**The pressure required for a given volume per atom of PtBi (NiAs type)**

The question considered here is at which pressure the volume per atom of PtBi (NiAs type) reaches 21.782 Å³, to within 0.040 Å³. It is answered by calculations with PET-OMAD-S in UPET. Calculations can be performed only at the following settings: 0, 1.5, 3 and 4.5 GPa.

The initial run is made at 0 GPa. It gives 22.584 Å³. The next run uses 1.5 GPa and gives 22.286 Å³. This setting was chosen because the value so far was too high, and pressure lowers the volume per atom. A straight line through the last two runs reaches the target at about 4.0 GPa. The nearest available setting is 4.5 GPa, which gives 21.755 Å³. The deviation from the target is within the tolerance, and the search ends here.